## Minimum optical phonon frequency of Zn3TeS2 (I-4m2) as a function of biaxial strain in the (001) plane

I ran SevenNet-0 in SevenNet 0.13.0 to find the biaxial strain in the (001) plane at which Zn3TeS2 (I-4m2) reaches a minimum optical phonon frequency of 51.28 cm⁻¹. The tolerance was 0.70 cm⁻¹. Any run would have to use one of -4.5, -3, -1.5 and 0 %.

The first run, at 0 %, gives 60.05 cm⁻¹. My first run sat at the very end of the available settings. Its value came out too high. So the search can only move in one direction. I ran −1.5 % next. The result is 57.20 cm⁻¹. Drawing a straight line through the last two points puts the target near −4.6 %. The nearest setting I can use is −4.5 %. It gives 45.13 cm⁻¹. From the last two runs, a linear estimate gives about −3.0 %. The closest available choice is −3 %. The result there is 51.28 cm⁻¹. That is close enough to the target of 51.28 cm⁻¹, and I stopped there.

Here are all the runs, in the order I made them.

| strain (%) | min. optical phonon at Γ (cm⁻¹) |
|---|---|
| 0 | 60.05 |
| −1.5 | 57.20 |
| −4.5 | 45.13 |
| −3 | 51.28 |